## Dependence of the volume per atom of FeCoNi2 (Cmmm) on biaxial strain in the (010) plane

The biaxial strain in the (010) plane required for FeCoNi2 (Cmmm) to have a volume per atom of 10.712 Å³, within a tolerance of 0.008 Å³, is found through a series of PBEsol calculations in Quantum ESPRESSO. Runs can be carried out at -0.5, 0, +0.5 and +1 %, and at no other setting.

The opening run is made at 0 % and gives 10.610 Å³. Physical reasoning fixes the next step. The present value is too low, and stretching a crystal usually gives it more volume, so the search continues with +0.5 %, giving 10.658 Å³.

A straight line through the last two runs reaches the target at about +1.06 %. The nearest available setting is +1 %, which gives 10.709 Å³. This satisfies the tolerance, which concludes the search.